Which biaxial strain in the (111) plane gives Fe3RhN (Pm-3m) a density of 9.186 g/cm³, within 0.020 g/cm³? Calculations with LDA in Quantum ESPRESSO 7.5 will tell us. The runs available to us cover -1.6, -0.8, 0, +0.8 and +1.6 %, and nothing in between.

Starting with 0 %, the result is 9.227 g/cm³. Here is the reasoning. The value is too high, and stretching a crystal usually lowers its density. Following that, we pick +0.8 % and get 9.141 g/cm³. Between 0 % and +0.8 % the result crosses 9.186 g/cm³, but those are neighbouring settings and neither lands within the tolerance. We stop here. The best we have is 0 %, giving 9.227 g/cm³, and a linear estimate puts the crossing at about +0.38 %.